### Screening crystals that contain germanium for a target effective hole mass

The task is to find, among 12 crystals that contain germanium, a crystal whose effective hole mass is 1.69 mₑ within 0.05 mₑ. We use LDA in GPAW 26.7.0 and calculate one candidate after the other.

For each candidate, the band gap is known from earlier calculations, as shown in the table.

```
candidate        structure  band gap (eV)
Hf2SiGeO8             C2/m           1.58
TiGeSn2O8             Cmm2           1.86
Hf3Ge3N8                C2           1.60
TiNiGe        half-Heusler           0.70
SiGe2SnO8             Imm2           2.01
Zn2SiGeP4              I-4           0.97
Mg4SiGe3N8              P1           3.38
GeSiC2               P-4m2           1.44
NaSrLiGeS4             I-4           2.24
HfPdGe        half-Heusler           0.65
MgSi2GeO6               R3           2.84
Zn3SiGe2C3S3          P31m           1.38
```

To choose the next candidate, we use a trend seen in earlier results for crystals that contain germanium: those with a larger band gap mostly have a larger effective hole mass. We start with TiGeSn2O8. Its effective hole mass is 1.47 mₑ. The value is too low, so we choose SiGe2SnO8, which has a larger band gap of 2.01 eV. The calculation gives 1.28 mₑ. Unexpectedly, SiGe2SnO8 lands further from the target than before. The band gap alone does not decide the result. We keep searching. We need a higher result, which points to a larger band gap. MgSi2GeO6, with 2.84 eV, gives 1.17 mₑ. The result for MgSi2GeO6 is further off, although the rule of thumb said otherwise. This shows that the band gap does not tell the whole story. We go on. Since we are below the target, we move to a larger band gap and try Mg4SiGe3N8, with a band gap of 3.38 eV. This gives 1.72 mₑ. This lies within the tolerance of the target, so we have found our crystal.